The task: among 10 crystals that contain mercury, find one with a maximum zone-centre phonon frequency without LO shift of 157 cm⁻¹, within 10 cm⁻¹. Each candidate takes a PBEsol calculation in VASP, run one after another.

This table lists the known mean atomic mass of each candidate.

<table>
<tr><th>candidate</th><th>mean atomic mass (u)</th></tr>
<tr><td>Cd4HgS5 (R3m)</td><td>81.05</td></tr>
<tr><td>K2HgF4 (I4/mmm)</td><td>50.68</td></tr>
<tr><td>HgPb3Te3S (Pmm2)</td><td>154.63</td></tr>
<tr><td>AlAgHg2Se4 (I-42m)</td><td>106.49</td></tr>
<tr><td>Zn2HgTe3 (P6_3mc)</td><td>119.02</td></tr>
<tr><td>CaHg5 (P6/mmm)</td><td>173.84</td></tr>
<tr><td>Cd3HgSeS3 (Pm)</td><td>89.12</td></tr>
<tr><td>ZrHgCO (P3m1)</td><td>79.96</td></tr>
<tr><td>MgHg3O4 (Pmmm)</td><td>86.26</td></tr>
<tr><td>Zn2HgSe3 (Imm2)</td><td>94.71</td></tr>
</table>

We can use a trend from earlier results: in crystals that contain mercury, a higher mean atomic mass usually comes with a lower maximum zone-centre phonon frequency without LO shift.

Starting with AlAgHg2Se4, we get a maximum zone-centre phonon frequency without LO shift of 336 cm⁻¹.

Since the value is too high, the next candidate has a higher mean atomic mass: CaHg5 with 173.84 u, giving 157 cm⁻¹.

That is close enough to the target of 157 cm⁻¹, so this crystal is the answer.